The task is to determine the shear strain between [1-100] and [11-20] that brings the mean nearest-neighbour distance of HfS2 (CdI2 type) to 2.507 Å, allowing a deviation of 0.001 Å. Each run is an LDA calculation in GPAW. Consider only 0, +1.12, +2.25 and +3.38 %, since runs at any other setting are not possible here.

The first run, at 0 %, gives 2.511 Å.
The first value is too high, and it was obtained at an end of the range. Only one direction is left. Setting +2.25 % gives 2.503 Å.
From the last two runs, a linear estimate gives +1.1 %. The run at the nearest setting, +1.12 %, yields 2.507 Å.
This lies within the tolerance, and the search ends.

The runs described above are listed below in the order in which they were made.

| strain (%) | mean nearest-neighbour distance (Å) |
|---|---|
| 0 | 2.511 |
| 2.25 | 2.503 |
| 1.12 | 2.507 |